## Search over strain along [0001] under uniaxial stress for the density of BP (wurtzite)

This search looks for the strain along [0001] under uniaxial stress at which the density of BP (wurtzite) comes to 2.980 g/cm³, to within 0.004 g/cm³. GFN1-xTB calculations, run in tblite 0.8.0. The available settings are -3.6, -2.4, -1.2 and 0 %, and no others can be run.

First run at 0 % gives 2.895 g/cm³. Current result: too low. Because stretching a crystal usually lowers its density, −1.2 % is the setting to try next. The run gives 2.923 g/cm³. Straight-line estimate: −3.6 %. Next run at −3.6 %, the nearest available, returns 2.979 g/cm³. Close enough to the target of 2.980 g/cm³. Search finished.